Here are 13 crystals that contain arsenic. We want one whose minimum direct gap comes to 4.07 eV, within 0.06 eV. Candidates are calculated one after another with PBEsol in GPAW. The crystal structures were relaxed beforehand with PBE. We already know the mean atomic mass of all candidates. Here it is:

| candidate | mean atomic mass (u) |
|---|---|
| Li3AsO4 (Pnma) | 20 |
| Al3As2P (I-4m2) | 44 |
| Al6Sb2AsP3 (C2) | 48 |
| AlGa5As6 (Cm) | 69 |
| Sb2As2Te5Se (Pm) | 111 |
| Al4Ga4As3P5 (Cm) | 48 |
| Al4Sb3As (P-43m) | 69 |
| GaCuAsCl (Cc) | 61 |
| YZnAsO (P4/nmm) | 61 |
| Al5GaAs6 (P3m1) | 55 |
| Al3Ga2As3P2 (Imm2) | 51 |
| Al3SbAsP (Cm) | 51 |
| Al2SbAs (R3m) | 63 |

Earlier results for crystals that contain arsenic show a pattern. Those with a higher mean atomic mass mostly have a smaller minimum direct gap. That helps steer the search.

We start with AlGa5As6. The calculation gives 0.34 eV.

The result is too low. The next pick is Li3AsO4, with a lower mean atomic mass of 20 u. It returns 4.11 eV.

This crystal is the one the search was looking for.